One of 10 crystals that contain strontium is wanted with a formation energy of −1.78 eV/atom, within 0.10 eV/atom. Candidates are calculated one at a time with PBE, using VASP.

What earlier calculations tell us about the volume per atom of the candidates is summarised in this table.

```
candidate,volume per atom (Å³)
Sr2CuCBr (P4/mmm),23.48
SrFe9As3P2 (P6_3/mmc),14.12
Sr2Zr2Se5O (Amm2),27.40
Ba2SrHfTi2O9 (P3m1),13.36
Sr2CoNiO5 (P4/mmm),12.45
SrLaTlWO6 (F-43m),16.10
Sr2Bi2O5 (P2_1/c),17.96
BaSrPt10 (P6/mmm),19.41
SrHfTiPbO6 (F-43m),13.27
Ba3Na2Sr3 (R3m),55.60
```

Past results for crystals that contain strontium suggest that a larger volume per atom mostly comes with a higher formation energy. The search leans on that tendency when picking candidates.

To start with, BaSrPt10 is calculated and gives −0.51 eV/atom.

Since the value is above the target, the search moves to a crystal with a smaller volume per atom, namely Sr2CoNiO5 (12.45 Å³), which gives −1.76 eV/atom.

This is within the tolerance of the target value, so this crystal is the answer.